Matching a required density within crystals that contain oxygen

This search targets a density of 8.425 g/cm³, within 0.300 g/cm³, among 14 crystals that contain oxygen. Each candidate is calculated separately with PBE in VASP.

The following table gives the known mean atomic mass of every candidate.

| candidate | mean atomic mass (u) |
|---|---|
| Hf2SiO4 (spinel) | 64 |
| HfSiO4 (I4mm) | 45 |
| Mg3Te2O (I4/mmm) | 57 |
| Li2O (P6_3/mmc) | 10 |
| SnPb2O3 (P-4m2) | 97 |
| Si3SnO8 (Cmmm) | 28 |
| Rb3NaO2 (P-3m1) | 52 |
| Rh2O (P6_3/mmc) | 74 |
| TeO (Fd-3m) | 72 |
| SnO2 (P4_2/nmc) | 50 |
| CrGaO4 (Cmmm) | 31 |
| Ag2O (Pn-3m) | 77 |
| Nb2SiO (P6/mmm) | 57 |
| ScZr4O (P4/mmm) | 71 |

Among crystals that contain oxygen, previous calculations indicate that those with a higher mean atomic mass tend to have a higher density. The search uses this trend.

We start with TeO, which gives 7.319 g/cm³. To raise the result, the search moves to a higher mean atomic mass with Ag2O (77 u), which gives 6.922 g/cm³. Contrary to the expected trend, Ag2O moves the result away from the target. The mean atomic mass is clearly not the whole story. To raise the result, the search moves to a higher mean atomic mass with SnPb2O3 (97 u), which gives 8.505 g/cm³. After three runs, this crystal is identified as the one sought.